The question is which of 10 crystals of space group R3m that contain tellurium has a density of states near the Fermi level of 0.651 states/eV per atom, to within 0.020 states/eV per atom. We answer it with AM05 calculations in SIESTA 5.4.2, one candidate at a time.

We collect the mean nearest-neighbour distance of the candidates, taken from earlier calculations, in the following table.

```
candidate  mean nearest-neighbour distance (Å)
CuBiTe2                                 2.7291
AgTe3                                   2.9163
Hg2TeS                                  2.6288
SbTe3                                   3.1131
AlCuTe2                                 2.5775
InTe3                                   3.0584
GaAuTeSe                                2.5259
SrCu4TeC                                2.3607
SrAu4TeC                                2.5331
SrAg4TeC                                2.6103
```

The choice follows a trend from earlier results for crystals of space group R3m that contain tellurium: those with a larger mean nearest-neighbour distance mostly show a higher density of states near the Fermi level.

1. The first candidate, Hg2TeS, gives 0.046 states/eV per atom.
2. This is too low, so we turn to a crystal with a larger mean nearest-neighbour distance: InTe3, with 3.0584 Å, gives 0.659 states/eV per atom.

This crystal therefore matches the target of 0.651 states/eV per atom, and the search stops after two runs.